### Finding the right biaxial strain in the (001) plane for a chosen mean nearest-neighbour distance in LuTa2InO8 (P2)

The question here is which biaxial strain in the (001) plane brings the mean nearest-neighbour distance of LuTa2InO8 (P2) to 1.977 Å, within 0.001 Å. We answer it with PBEsol calculations in VASP. Only -1.5, 0, +1.5 and +3 % are available as settings for the runs.

The search opens at 0 %, with a result of 1.968 Å. With the current value too low, we can use a simple physical fact. Stretching a crystal usually moves its atoms apart. Following this, the search moves to +1.5 % and obtains 1.973 Å. A linear estimate from the last two runs points to about +2.7 %. The nearest setting we can use is +3 %, and it gives 1.977 Å. That is close enough, and the search ends.